**A search through crystals that contain bromine for a specific density**

We have 10 crystals that contain bromine and want the one whose density is 3.073 g/cm³, give or take 0.070 g/cm³. Each candidate is calculated separately with r2SCAN in VASP 6.6.1.

Here are the candidates with their mean atomic mass, which is known beforehand.

<table>
<tr><th>candidate</th><th>structure</th><th>mean atomic mass (u)</th></tr>
<tr><td>Cs2AgSbBr6</td><td>Fm-3m</td><td>97</td></tr>
<tr><td>SrPbPBr</td><td>Pmm2</td><td>101</td></tr>
<tr><td>CsPbI2Br</td><td>Pmmm</td><td>135</td></tr>
<tr><td>Mg2FeBr6</td><td>Fm-3m</td><td>65</td></tr>
<tr><td>Li6Br3N</td><td>I4/m</td><td>30</td></tr>
<tr><td>NbBrN</td><td>Pmn2_1</td><td>62</td></tr>
<tr><td>Ca4IBr7</td><td>Cm</td><td>71</td></tr>
<tr><td>NaHgBr3</td><td>cubic perovskite</td><td>93</td></tr>
<tr><td>CaBrCl</td><td>half-Heusler</td><td>52</td></tr>
<tr><td>La3GaBr3</td><td>Pm-3m</td><td>104</td></tr>
</table>

A rule of thumb from earlier work on crystals that contain bromine: where the mean atomic mass is higher, the density is mostly higher. This guides the choice here.

1. First up is SrPbPBr, with a density of 4.016 g/cm³.
2. We are above the target, so I chose NbBrN, which has a lower mean atomic mass (62 u). The calculation gives 4.549 g/cm³.
3. With NbBrN the value went the wrong way, which shows that the mean atomic mass is not the only factor. To bring the value down, the next candidate needs a lower mean atomic mass. That is Li6Br3N, with 30 u, which gives 2.773 g/cm³.
4. To bring the value up, the next candidate needs a higher mean atomic mass. That is CaBrCl, with 52 u, which gives 3.106 g/cm³.

So this crystal is the one, found after four runs.